Computational search for a given Debye temperature in crystals of space group P4/mmm

From a set of 13 crystals of space group P4/mmm, a crystal with a Debye temperature of 517.57 K, within 10.00 K, is to be found by successive MACE-MPA-0 calculations with MACE.

The mean nearest-neighbour distance of each candidate, as known from earlier calculations, is listed in the following table.

| candidate | mean nearest-neighbour distance (Å) |
|---|---|
| Mn2TeSe | 2.805 |
| Ba3Hf2SnO9 | 2.268 |
| Ba2TaFeO6 | 2.173 |
| BaAl2PbO6 | 2.086 |
| ScNbC2 | 2.272 |
| Sr2ScTaO6 | 2.153 |
| Al4CuRh | 2.532 |
| Co3Cu | 2.478 |
| Al4CoNi2Pt | 2.515 |
| BaLi4Se2I2 | 2.781 |
| Al5Co | 2.636 |
| CsYHf2O6 | 2.218 |
| NiW | 2.650 |

In previous results for crystals of space group P4/mmm, the mean nearest-neighbour distance and the Debye temperature tend to move in opposite directions, so a larger mean nearest-neighbour distance is taken to indicate a lower Debye temperature when candidates are selected.

The search begins with Al4CoNi2Pt, for which a Debye temperature of 418.73 K is calculated. The result lies below the target, and the next candidate is therefore ScNbC2, whose mean nearest-neighbour distance is smaller at 2.272 Å. A value of 759.28 K is obtained. The target is estimated at a mean nearest-neighbour distance of about 2.444 Å by a straight line through the last two points, and Co3Cu, with 2.478 Å, is the closest remaining choice. It gives 461.16 K. The wanted crystal could not be located among the candidates examined. It is inferred from the results and the governing rule that its mean nearest-neighbour distance lies between 2.272 Å and 2.478 Å, a range in which no untried candidate is found. Across the three runs performed, the closest value, 461.16 K, was computed for Co3Cu.